## Search over the pressure for a target density in LiZnN (half-Heusler)

The target is a density of 5.389 g/cm³ ± 0.020 g/cm³ for LiZnN (half-Heusler). The pressure is varied and each setting is evaluated with PBEsol in Quantum ESPRESSO. Calculations are available only at the following settings: 0, 5, 10 and 15 GPa.

At 0 GPa, the initial calculation yields 5.036 g/cm³. It is known that pressure raises the density. As the value so far is too low, the search moves to 10 GPa, which gives 5.377 g/cm³. This meets the target of 5.389 g/cm³ within tolerance, and the search stops.